**A target band gap among crystals of space group P-31m**

The task is to find, among 8 crystals of space group P-31m, a crystal with a band gap of 1.0 eV, to within 0.1 eV. Each candidate is calculated separately with HSE06+D3(BJ) in VASP 6.6.1. These results rest on structures relaxed with r2SCAN+D3(BJ), which is another method than the one used here. Each candidate comes with a known mean atomic mass, as listed here.

```
candidate,mean atomic mass (u)
ZrHf2S6,71
AlGeTe3,96
Hf2NbTe6,135
HfNb2Te6,126
Zr2HfS6,61
AlPbTe3,123
Zr2PtS6,63
AlSnTe3,106
```

We can make use of earlier results for crystals of space group P-31m. In those, the mean atomic mass and the band gap mostly move in opposite directions, so a higher mean atomic mass points to a smaller band gap.

The search opens with Hf2NbTe6, whose band gap turns out to be 0.0 eV.

That is too low, so next we pick a crystal with a lower mean atomic mass: AlGeTe3, at 96 u. It gives 1.7 eV.

A linear estimate from the last two results points to a mean atomic mass of about 112 u. Among the remaining crystals, AlSnTe3 is closest at 106 u, and it yields 1.0 eV.

That value is near enough to the target, and we stop here with this crystal.